This part of the report searches for the biaxial strain in the (001) plane that gives TiAl2 (Cmmm) a mean nearest-neighbour distance of 2.6367 Å, within 0.0030 Å, based on calculations with PET-OMAD-S in UPET. Only the settings -3.6, -2.4, -1.2 and 0 % were available for the runs.

The first run, at 0 %, gives 2.7046 Å. It is known that stretching a crystal usually moves its atoms apart. As the current value was too high, this pointed towards −2.4 %, and that run returned 2.6632 Å. From a linear estimate based on the last two runs, the target should be reached at about −3.9 %. Running at the nearest available setting, −3.6 %, gives 2.6375 Å. Since this result lies within the tolerance, the search was complete after three runs.